**A crystal with the wanted defect formation energy among point defects in crystals that contain gallium**

Using PBE in CP2K 2026.2, we calculate the defect formation energy of 11 point defects in crystals that contain gallium one by one until one reaches 1.317 eV within 0.100 eV.

The table lists the outward shift of the neighbours of each candidate as obtained in earlier calculations.

| candidate | crystal structure | defect | mean outward shift of neighbours (Å) |
|---|---|---|---|
| GaP | R-3m | P vacancy, +0.75% biaxial strain in the (0001) plane, cell of 27 atoms | −0.24 |
| GaInTeSe | – | In vacancy, sheet, cell of 35 atoms | −0.82 |
| AlGaNi2 | Heusler | Ga vacancy, cell of 31 atoms | −0.02 |
| Al2Ga3SbAs4 | R3m | Sb-on-As antisite (site 4 of 4), cell of 30 atoms | 0.14 |
| AlGaIn2N4 | Cm | In-on-Ga antisite (site 1 of 2), cell of 32 atoms | 0.15 |
| Al3GaSb2P2 | P-4m2 | Al-on-Ga antisite, cell of 32 atoms | 0.00 |
| Ga3Sb2As | Imm2 | As-on-Ga antisite (next to 2 As and 2 Sb), cell of 30 atoms | 0.11 |
| Sc2AlGaN4 | P4/mmm | Al-on-Sc antisite, cell of 32 atoms | −0.08 |
| AlGaInSb3 | P3m1 | Sb vacancy (next to 3 Al and 1 Ga), cell of 23 atoms | −0.25 |
| ScAlGa2N4 | P-42m | Sc-on-Al antisite, cell of 32 atoms | 0.15 |
| Sc3Al4GaN8 | R-3m | N vacancy (next to 3 Al and 3 Sc), cell of 31 atoms | 0.05 |

The choice is guided by earlier results for point defects in crystals that contain gallium: there, a larger outward shift of the neighbours mostly means a lower defect formation energy. We start with the In vacancy in GaInTeSe. Its defect formation energy comes out as 2.351 eV. Too high. We move to a larger outward shift of the neighbours and take the Sb vacancy in AlGaInSb3 (−0.25 Å), which gives 3.087 eV. Contrary to the rule of thumb, the Sb vacancy in AlGaInSb3 moved the result away from the target. Outward shift of the neighbours alone does not decide it, and we go on. Since the value is too high, we pick the Sb-on-As antisite in Al2Ga3SbAs4, whose outward shift of the neighbours is larger at 0.14 Å. The result is 0.706 eV. Linear estimate from the last two results: outward shift of the neighbours about 0.04 Å. Nearest remaining: the N vacancy in Sc3Al4GaN8, with 0.05 Å, giving 4.068 eV. A straight line through the last two results meets the target at an outward shift of the neighbours of about 0.12 Å, so we calculate the As-on-Ga antisite in Ga3Sb2As, the nearest remaining at 0.11 Å, and get 1.365 eV. With the target, 1.317 eV, met, this is the crystal sought. The search ends after five runs.